Target: a transverse strain of -0.212 % for Al2GaInP4 (Pm), within 0.040 %, to be reached by adjusting the strain along [010] under uniaxial stress. Runs use PET-MAD-S 1.6 in UPET 0.3.1. Runs are possible only at -1.5, -0.75, +0.75 and +1.5 %.

Starting at +1.5 %: -0.370 %. Next run: +0.75 %, chosen because the value is too low and a crystal that is stretched in one direction usually shrinks across it. It gives -0.190 %. Target reached within the tolerance after two runs, so no further runs are needed.